Finding the pressure that gives Al5GaAs3P3 (P3m1) a wanted density

We look for the pressure that brings the density of Al5GaAs3P3 (P3m1) to 3.379 g/cm³, allowing a deviation of 0.009 g/cm³. The runs are GFN1-xTB calculations carried out in tblite. Here the available settings are 0, 1, 2 and 4 GPa, and results exist for no others.

Starting at 2 GPa, the result is 3.422 g/cm³. The result up to now is too high. It is known that pressure raises the density, so the setting should be changed in that sense, and we therefore try 1 GPa, obtaining 3.377 g/cm³. That is close enough to the target, and the search is complete after two runs. An interpolation between the runs puts exactly 3.379 g/cm³ at roughly 1.04 GPa.